## Searching crystals of space group C2/m for a target Young's modulus

Among 8 crystals of space group C2/m, the search looks for a Young's modulus of 347.1 GPa, within 10.0 GPa. Each candidate receives its own calculation with PET-OMat-S in UPET.

The table below lists the volume per atom for each candidate, taken from earlier calculations.

```
candidate   volume per atom (Å³)
GaIn2Cu3O6                  13.2
Nb4C3N2                     12.6
Ba3MoO6                     17.5
Pb5SeS4                     27.6
Sc3AlInN5                   11.2
Zr4V4ReW3                   17.5
SiC                         11.0
TaW2Si6                     14.0
```

The search relies on a trend from earlier results for crystals of space group C2/m: where the volume per atom is larger, the Young's modulus is mostly lower.

The search starts with Nb4C3N2, whose Young's modulus comes out at 235.5 GPa. That is too low, so the next candidate has a smaller volume per atom: SiC, with a volume per atom of 11.0 Å³. It gives 348.8 GPa. This matches the target of 347.1 GPa, and the search ends after two runs.